Which of 13 crystals that contain sulfur has a minimum direct gap of 1.8 eV, within 0.1 eV? To answer this, candidates are calculated one after another using PBEsol in Quantum ESPRESSO 7.5. Note on method: the structures were relaxed with PBE ahead of, and independently of, the calculations reported here. Each candidate's mean atomic mass is known beforehand and is given in the table below.

```
candidate      structure  mean atomic mass (u)
Y2Te2S             P-6m2                  93.0
Mg3TeSeS            P3m1                  51.9
Sn4SeS7              R3m                  64.9
Mg4Se3S            Pm-3m                  45.8
Mg6Se5S             P3m1                  47.7
Cu2HgSiS4            I-4                  60.5
Zn3Pb3TeSe3S2       P31m                 103.9
ZrHfTi2S8           Amm2                  51.8
Na2S            P6_3/mmc                  26.0
Zn5Te4S              R3m                  86.9
Al2CdS4              I-4                  42.1
MgZnCdS3            P3m1                  49.7
ScAgS2               R3m                  54.2
```

In earlier work on crystals that contain sulfur, those with a higher mean atomic mass were mostly found to have a smaller minimum direct gap. Candidates are picked with this in mind. The search starts with Al2CdS4, which gives 2.7 eV. Since the result is above the target, Sn4SeS7 is chosen next for its higher mean atomic mass of 64.9 u. Its result is 0.9 eV. Drawing a straight line through the two latest results gives a mean atomic mass of about 53.5 u. ScAgS2, with 54.2 u, is the nearest of those remaining and gives 1.8 eV. This crystal is therefore the one being looked for.